This entry records a search for the thickness of a film with (11-20) faces at which AuPd (R-3m) attains a mean nearest-neighbour distance of 2.765 Å to within 0.001 Å, using CHGNet 0.3.0 in the chgnet package. Calculations for this entry are available only at 4.3, 5.7, 7.2 and 8.6 Å.

At 5.7 Å, the starting point, the calculation yields 2.751 Å.

The result is below what is sought. To learn which way the setting should change, a second calculation is done at 8.6 Å, which gives 2.768 Å.

The target lies between the results at 5.7 Å and 8.6 Å, so the next run is at 7.2 Å, between the two, and gives 2.765 Å.

This result lies within the tolerance, and the search ends.